## Adjusting the biaxial strain in the (001) plane to reach a set volume per atom in Sn2SeS (Pmm2)

To establish the biaxial strain in the (001) plane that gives Sn2SeS (Pmm2) a volume per atom of 27.34 Å³ (tolerance 0.07 Å³), a series of PBE calculations was performed with Quantum ESPRESSO. Runs are available at -2, -1, 0, +1 and +2 % and at no other settings.

We began at −2 %, which yielded 26.23 Å³.

The next setting, −1 %, was selected on physical grounds: the value so far was too low, and stretching a crystal usually gives it more volume. This run gave 26.51 Å³.

A straight line through the last two points reaches the target at about +2.0 %. The nearest available setting is +2 %, which gave 27.46 Å³.

The target is enclosed by the results at −1 % and +2 %. The intermediate setting +1 % was therefore calculated and returned 27.13 Å³.

Although the target of 27.34 Å³ is bracketed by the results for +1 % and +2 %, two neighbouring settings, neither lies within the tolerance, so the search stops without a match. The closest result is 27.46 Å³, obtained with +2 %. Interpolating linearly, the target would be reached at roughly +1.6 %.